# Finding the biaxial strain in the (0001) plane that gives WMoSeS3 (P3m1) a chosen minimum direct gap

The task was to set the biaxial strain in the (0001) plane so that WMoSeS3 (P3m1) had a minimum direct gap of 1.55 eV, within 0.01 eV. Calculations with WC in FLEUR answered it. We did not relax the structures here. That had been done earlier with PBE+D3(BJ). We could run the calculations at -0.5, 0, +0.5 and +1 % and at no other settings.

At 0 %, the first run gave 1.61 eV. The value lay above the target. One run could not tell us which way to move. At +1 %, we got 1.48 eV. The linear estimate from the last two runs was about +0.46 %. The nearest setting we could use was +0.5 %. There the value was 1.55 eV. That fell within the tolerance. No further run was needed.